Finding a wanted formation energy within crystals that contain tungsten

Among 10 crystals that contain tungsten, one with a formation energy of -0.396 eV/atom, within 0.030 eV/atom, was sought. Candidates were calculated one after another with r2SCAN+D3(BJ) in VASP.

The table below records the mean nearest-neighbour distance of each candidate, taken from earlier calculations.

<table>
<tr><th>candidate</th><th>structure</th><th>mean nearest-neighbour distance (Å)</th></tr>
<tr><td>NbWSe4</td><td>C2/m</td><td>2.54</td></tr>
<tr><td>NbWSe4</td><td>P-6m2</td><td>2.56</td></tr>
<tr><td>TaW3SeS7</td><td>P3m1</td><td>2.43</td></tr>
<tr><td>WMoS4</td><td>P-6m2</td><td>2.40</td></tr>
<tr><td>W2Sn2SeS7</td><td>Pm</td><td>2.45</td></tr>
<tr><td>HfWS4</td><td>P-3m1</td><td>2.47</td></tr>
<tr><td>W3Se5S</td><td>Cm</td><td>2.47</td></tr>
<tr><td>WMoTe4</td><td>P2_1/m</td><td>2.74</td></tr>
<tr><td>Ti2WMoSe8</td><td>P-6m2</td><td>2.54</td></tr>
<tr><td>W4Te3Se5</td><td>P3m1</td><td>2.58</td></tr>
</table>

For crystals that contain tungsten, earlier results indicated that the formation energy was mostly higher when the mean nearest-neighbour distance was larger. Candidates were picked on that basis.

Candidate 1, W3Se5S, gave a formation energy of -0.672 eV/atom.

Below target, so the search moved to a larger mean nearest-neighbour distance: NbWSe4 (P-6m2) (2.56 Å) gave -0.784 eV/atom.

For NbWSe4 (P-6m2), the value went the wrong way despite the rule of thumb. The mean nearest-neighbour distance alone did not decide the outcome, and the search went on. Since the value fell short of the target, WMoTe4 was chosen for its larger mean nearest-neighbour distance of 2.74 Å. Its result was -0.202 eV/atom.

Above target, so the search moved to a smaller mean nearest-neighbour distance: W4Te3Se5 (2.58 Å) gave -0.386 eV/atom.

With this result inside the tolerance, the crystal was identified and no further candidates were examined. The search used four runs.